This search determines which of 9 point defects in crystals that contain magnesium reaches a substitution energy of 4.408 eV within 0.200 eV. The substitution energy is obtained with PBEsol in Quantum ESPRESSO 7.5, for one candidate per run.

Table: change in volume per atom of each candidate, taken from earlier calculations.

```json
[
  {"candidate": "MgO", "crystal structure": "rock salt", "defect": "Ga-doped, cell of 32 atoms", "change in volume (%)": 2.064},
  {"candidate": "MgAlInO4", "crystal structure": "Imma", "defect": "Ge-doped, cell of 28 atoms", "change in volume (%)": 2.452},
  {"candidate": "MgPd5P", "crystal structure": "P4/mmm", "defect": "Cd-doped, cell of 28 atoms", "change in volume (%)": 0.657},
  {"candidate": "MgZnCdO3", "crystal structure": "P3m1", "defect": "N-doped, cell of 24 atoms", "change in volume (%)": -0.011},
  {"candidate": "MgNb2O6", "crystal structure": "P-42_1m", "defect": "W-doped, cell of 36 atoms", "change in volume (%)": -0.202},
  {"candidate": "MgZn2", "crystal structure": "cubic Laves", "defect": "Ti-doped, cell of 24 atoms", "change in volume (%)": -1.456},
  {"candidate": "Mg5Au", "crystal structure": "R32", "defect": "Cu-doped, cell of 24 atoms", "change in volume (%)": -0.281},
  {"candidate": "Rb2MgF4", "crystal structure": "I4/mmm", "defect": "Au-doped, cell of 35 atoms", "change in volume (%)": 4.743},
  {"candidate": "Mg2ZnCdTe4", "crystal structure": "P3m1", "defect": "Al-doped, cell of 32 atoms", "change in volume (%)": -0.459}
]
```

Among point defects in crystals that contain magnesium, a larger change in volume per atom has mostly gone with a higher substitution energy in earlier results. The next candidate is chosen on this basis.

Run 1, Cu-doped Mg5Au: 1.424 eV. Below target. Selecting a larger change in volume per atom: Ga-doped MgO, change in volume per atom 2.064 %, result 4.506 eV. This is the crystal that was looked for. No further candidates are examined.